Using SevenNet-l3i5 in SevenNet, candidates from 13 crystals that contain indium are calculated one after the other until one has a maximum zone-centre phonon frequency without LO shift within 20 cm⁻¹ of 666 cm⁻¹.

From earlier runs, the bulk modulus of each candidate is as follows.

```
candidate            bulk modulus (GPa)
Al4GaInN6 (Cm)                    177.3
AlGaIn3P3N2 (Cm)                   84.3
In8PN7 (Cm)                       112.5
In2CdSnO6 (P-6m2)                 111.9
AlGa2In2As5 (R3m)                  55.0
ScInN2 (C2/m)                     178.5
ScGaInN3 (P3m1)                   184.8
ScAlGaInS6 (R3)                    83.3
LaScIn6 (P4/mmm)                   52.3
Al3Ga2In2P7 (I-4m2)                70.1
InCoAu (P6_3/mmc)                 128.6
AlGaInN3 (P2_1)                   158.8
Al2GaInS6 (R3)                     88.0
```

Within crystals that contain indium, earlier results mostly pair a higher bulk modulus with a higher maximum zone-centre phonon frequency without LO shift. The selection follows this. First candidate: In8PN7, with a maximum zone-centre phonon frequency without LO shift of 532 cm⁻¹. The result lies below the target, so the search moves to a higher bulk modulus. AlGaInN3, at 158.8 GPa, gives 671 cm⁻¹. That matches the target within tolerance, and the search ends with this crystal.